### Selecting a crystal by electron affinity from a set of single layers

We want to find, among 12 single layers, a crystal with an electron affinity of 4.380 eV, allowing 0.070 eV either way. The electron affinity is calculated one candidate after another with LDA in GPAW with local orbitals. The crystal structures used here had been relaxed beforehand with another method, PBE+D3(BJ). For each candidate, the band gap has been calculated before, and we gather these values in the table below.

| candidate | band gap (eV) |
|---|---|
| ZnCdCl4 | 3.99 |
| AgSbBr4 | 1.12 |
| BiAsN2F2 | 2.23 |
| HfSe2 | 0.35 |
| GaTe | 1.45 |
| NbInP2Br2 | 0.35 |
| AgBiP2Se6 | 1.28 |
| HfO2 | 4.68 |
| HfS2 | 1.00 |
| BiSb3Te5Se | 0.69 |
| BiSbTe3 | 0.81 |
| GaSe | 1.88 |

Earlier results for single layers show that band gap and electron affinity mostly move in opposite directions, so that a larger band gap tends to go with a smaller value of electron affinity. We use this to guide the choice among the candidates. The search opens with HfSe2, whose electron affinity is 5.285 eV. The value lies above the target, so the next candidate should have a larger band gap. We take BiAsN2F2, with 2.23 eV, and obtain 3.867 eV. From a linear estimate through the last two results, the target should lie at a band gap near 1.55 eV. Of the candidates still open, GaTe at 1.45 eV is nearest. It gives 3.811 eV. The result for GaTe moved away from the target, against the rule of thumb, so the band gap is not all that counts. We continue the search. Since the result is too low, we choose BiSb3Te5Se, whose band gap of 0.69 eV is smaller. The calculation gives 4.362 eV. This is the crystal we were looking for, and it took four runs to find it.